**Setting the entropy at 298 K of KI (rock salt) by pressure**

This section determines the pressure at which KI (rock salt) has an entropy at 298 K of 55 J/(K·mol of atoms), within 1 J/(K·mol of atoms), using PET-OMAD-S in UPET. Only the following settings are available for the runs: 0, 1, 2, 3 and 4 GPa.

Starting at 4 GPa, the calculation yields 47 J/(K·mol of atoms). A value that is too low, from a first run at an extreme setting, leaves settings on one side only. Next in line was 2 GPa, which gave 49 J/(K·mol of atoms). The last step went the right way but not far enough, so the next run is at 1 GPa, further on. It gives 52 J/(K·mol of atoms). According to a straight line through the last two runs, about 0.0 GPa should meet the target. The run at 0 GPa, the closest setting, gives 55 J/(K·mol of atoms). That is close enough to 55 J/(K·mol of atoms), so the search stops after four runs.